### Locating a chosen shear modulus among crystals of space group Fm-3m that contain platinum

Which of 8 crystals of space group Fm-3m that contain platinum has a shear modulus of 52.39 GPa, within 1.00 GPa? To find out, the shear modulus is calculated with EAM in LAMMPS 22 Jul 2025 for one candidate at a time.

The table that follows lists the volume per atom of each candidate, taken from earlier calculations.

| candidate | volume per atom (Å³) |
|---|---|
| CuPt7 | 14.5 |
| Au7Pt | 16.7 |
| CoNi6Pt | 11.1 |
| FeNi6Pt | 11.1 |
| Cu6AuPt | 12.4 |
| AuPt7 | 15.3 |
| FeCo6Pt | 11.4 |
| Al7Pt | 15.7 |

For crystals of space group Fm-3m that contain platinum, earlier results link a larger volume per atom to a lower shear modulus in most cases. The choice of the next candidate follows this rule. The first candidate is CuPt7, whose shear modulus comes out at 73.78 GPa. The result lies above the target. The next candidate therefore has a larger volume per atom, namely Au7Pt at 16.7 Å³, and gives 28.35 GPa. The result lies below the target. The next candidate therefore has a smaller volume per atom, namely AuPt7 at 15.3 Å³, and gives 52.41 GPa. The crystal sought is therefore this one, found within the tolerance of the target after three runs.